For BaBiO3 (C2/m), the strain along [001] under uniaxial stress giving a density of 7.503 g/cm³ within 0.006 g/cm³ is located with MACE-MPA-0 calculations in MACE 0.3.16. The accessible settings are limited to 0, +1.5, +3 and +4.5 %.

Starting at 0 %, the result is 7.618 g/cm³. The current value is too high, and stretching a crystal usually lowers its density. Accordingly, +3 % is tried next and yields 7.545 g/cm³. A straight line through the last two runs reaches the target at about +4.7 %. The nearest available setting, +4.5 %, gives 7.506 g/cm³. This is within tolerance of the target, and the search ends.